### Finding the biaxial strain in the (001) plane that gives CaO (rock salt) a target minimum direct gap

The target is a minimum direct gap of 6.48 eV for CaO (rock salt), with a tolerance of 0.02 eV. We vary the biaxial strain in the (001) plane and compute each setting with G0W0@LDA in ABINIT. The crystal structures stem from an earlier relaxation with PBEsol. Runs are possible only at 0, +1.2, +2.4 and +3.6 %, and the search therefore stays within this set.

At +3.6 %, the first calculation yields 6.28 eV. The value from the first run is too low. That run used an extreme setting, so the search moves to the one side left open and tries +1.2 %. The result is 6.59 eV. From a linear estimate through the last two points, the target lies at about +2.1 %. At the nearest setting, +2.4 %, we find 6.48 eV. This is close enough to the target of 6.48 eV, and the protocol ends after three runs.